The aim is to find the biaxial strain in the (0001) plane at which Hf3Si3N8 (R3) has a band gap of 2.638 eV, within 0.004 eV. The band gap is calculated with AM05 in SIESTA. The structures used here had been relaxed with PBEsol in a previous step. The available settings are limited to 0, +1.5, +3 and +4.5 %.

The search begins at +3 %, with a result of 2.627 eV. This falls short of the target. A second run at +1.5 % is needed to find the direction, and it gives 2.636 eV. This run is within the tolerance, and the search concludes after two runs.